### The density of crystals of space group P4/mmm that contain sulfur compared with a target value

We look for a crystal with a density of 3.758 g/cm³, allowing 0.100 g/cm³, among 12 crystals of space group P4/mmm that contain sulfur. One candidate at a time is calculated with PBE in VASP.

Each candidate's mean atomic mass is known from the start and appears in the following table.

```
candidate	mean atomic mass (u)
BaTi2SnS6	54.4
SnPbTeS	121.4
CaTi2SnS6	44.7
Na2HgSI	81.1
Ca2ZnCdS4	48.3
SrTi2SnS6	49.4
LiBiS2	70.0
PrMnSO2	52.0
MgZn3Pb2S6	68.9
RbCu4S3	54.5
W2SO9	45.3
Pb2SeS	131.4
```

Within crystals of space group P4/mmm that contain sulfur, the density has mostly been higher where the mean atomic mass is higher, according to earlier results. This rule, limited to crystals of space group P4/mmm that contain sulfur, steers the choice of candidates.

First calculated is Na2HgSI, and the result is 4.295 g/cm³. The value is too high. A lower mean atomic mass should help, so MgZn3Pb2S6 (68.9 u) is next. Its result is 5.257 g/cm³. The result for MgZn3Pb2S6 moved away from the target, against the rule of thumb, so the mean atomic mass is not all that counts. The search continues. Since the result lies above the target, we turn to a crystal with a lower mean atomic mass. This is CaTi2SnS6, at 44.7 u, and it gives 3.479 g/cm³. A linear estimate from the last two results places the target near a mean atomic mass of 48.5 u. The closest remaining candidate is Ca2ZnCdS4, at 48.3 u. It gives 3.759 g/cm³. This is close enough to 3.758 g/cm³, so this crystal is the answer to the search.